We want the lattice parameter a of Ta2O5 (Pbam) to come to 5.766 Å, within 0.003 Å, and ask which share of Ta replaced by Nb achieves this. The answer comes from PBE calculations in VASP. We can carry out runs at 0, 25, 50, 75 and 100 % and at no other settings.

The first run, at 100 %, gives 5.725 Å. Starting at an end of the range gave a value that was too low. That leaves a single direction to search in, and the next choice is 75 %. It yields 5.740 Å. By a straight-line estimate from the two latest runs, we need about 32 %. The closest setting is 25 %, which gives 5.766 Å. This result lies within the tolerance, which completes the search.